The target is a band gap of 3.252 eV, within 0.200 eV. There are 14 crystals that contain boron to choose from. Candidates are calculated one by one, using rSCAN in GPAW 26.7.0. A separate method was used for the structures. They were relaxed with PBE first.

Each candidate comes with a known mean atomic mass. The values are listed here.

| candidate | structure | mean atomic mass (u) |
|---|---|---|
| AlB2SbP2 | P3m1 | 38.7 |
| FeCoB2 | Amm2 | 34.1 |
| AlGaBN3 | P3m1 | 24.9 |
| GaBSbAs | Pmm2 | 69.3 |
| ScBN2 | P3m1 | 20.9 |
| Al3Ga2BP6 | P3m1 | 34.8 |
| MnCoB2 | Amm2 | 33.9 |
| GaBSbP | Pmm2 | 58.3 |
| Al2GaBN4 | Pm | 23.8 |
| W3MoB8 | P3m1 | 61.2 |
| AlBN2 | R3m | 16.5 |
| Al4InBN6 | P3m1 | 26.5 |
| Al2InBN4 | Pm | 29.5 |
| BP | zinc blende | 20.9 |

Earlier results cover crystals that contain boron. In them, the band gap is mostly smaller where the mean atomic mass is higher. This helps decide which candidate to try. The first calculation is for Al2GaBN4. It gives a band gap of 4.139 eV. This lies above the target. A higher mean atomic mass should help. MnCoB2 is taken next, with a mean atomic mass of 33.9 u. The result is 0.000 eV. A straight line through the last two results puts the target at a mean atomic mass of about 26.0 u. Among the crystals left, Al4InBN6 comes nearest, at 26.5 u. It gives 1.624 eV. Too low. The next candidate needs a lower mean atomic mass. That is AlGaBN3, at 24.9 u. Its result is 3.772 eV. Consider where the search now stands. Judging by the results and the search rule, the wanted mean atomic mass lies between 24.9 u and 26.5 u. Every candidate still untried falls outside this interval. The best result so far is that of AlGaBN3. It reached 3.772 eV. The search therefore closes without a match.